## Biaxial strain in the (111) plane as a control on the minimum direct gap of Mg3NF3 (Pm-3m)

My aim in this section is to find the biaxial strain in the (111) plane at which Mg3NF3 (Pm-3m) attains a minimum direct gap of 6.0 eV, to within 0.1 eV. The calculations were done with G0W0@PBE, using VASP. The atomic positions and cell shapes are those obtained by an earlier relaxation with PBEsol. Calculations are available only at the following settings: -1.2, 0, +1.2 and +2.4 %.

The run at 0 %, with which I began, gives 6.4 eV.

Being above the target, this result calls for a second run to establish the direction. At -1.2 % I obtain 6.6 eV.

A straight line through the last two runs reaches the target at about +2.4 %. The nearest available setting is +2.4 %, and there I obtain 6.0 eV.

This meets the target of 6.0 eV within the tolerance, which concludes the search.

For reference, I collect every run from this section in the following table, in the order in which they were carried out.

| strain (%) | minimum direct gap (eV) |
|---|---|
| 0 | 6.4 |
| -1.2 | 6.6 |
| 2.4 | 6.0 |